### Looking through crystals of three elements for a given formation energy

This entry records a search among 9 crystals of three elements for a formation energy of −1.3894 eV/atom, within 0.0700 eV/atom. I run MACE-MPA-0 in MACE for one candidate at a time. Below is the mean nearest-neighbour distance of each candidate, taken from earlier calculations.

```
candidate,mean nearest-neighbour distance (Å)
Ni3Ag2Sn2 (C2/m),2.593
CaSeO3 (Pnma),1.867
Mg2HgO3 (P-3m1),2.186
LaOs2Si2 (I4/mmm),2.590
Mg6SeS5 (P3m1),2.483
CaYMg4 (F-43m),3.227
GaBiO3 (C2/m),1.958
BaPdS3 (P6_3/mmc),2.596
TiTaMo2 (Heusler),2.779
```

In earlier results for crystals of three elements, the mean nearest-neighbour distance and the formation energy mostly rise together, with a larger mean nearest-neighbour distance usually meaning a higher formation energy. This guides my choice.

I start with CaSeO3, which gives −2.0404 eV/atom.

Too low, so I move to a larger mean nearest-neighbour distance and pick Mg2HgO3 (2.186 Å). The result is −1.9049 eV/atom.

The result is too low. Next is Mg6SeS5, whose mean nearest-neighbour distance is larger at 2.483 Å, and it gives −1.3898 eV/atom.

This crystal meets the target within the tolerance, and I stopped after three runs.